The question for TiReSe4 (P-6m2) is at which pressure its change in volume per atom reaches -2.913 %, within 0.100 %. We answer it with PBE+D3(BJ) calculations in VASP. The calculations can be done at 0.5, 1, 1.5 and 2 GPa and at no other settings.

At 2 GPa, the starting point, the result is -3.751 %.

The first run already used the setting at the end of the range, and its value came out too low. Only settings on one side remain, so the next run used 1.5 GPa, which gave -2.903 %.

That result falls inside the tolerance, and the search ends after two runs.